Pressure required for a specified effective electron mass in Ga3As2P (P3m1)

At which pressure does the effective electron mass of Ga3As2P (P3m1) come to 0.147 mₑ, within 0.007 mₑ? Calculations with LDA in SIESTA answer this. Structural relaxation was done separately, with PBE, prior to these calculations. Only the settings 0, 2, 4 and 6 GPa can be run.

The search starts at 6 GPa, which gives 0.168 mₑ. The extreme setting used first gave a value above the target, so the search continues on one side only, with 4 GPa. The result is 0.167 mₑ. The result moved toward the target but did not reach it, so the search continues to 2 GPa, which gives 0.150 mₑ. The result meets the target of 0.147 mₑ within tolerance. The search ends after three runs.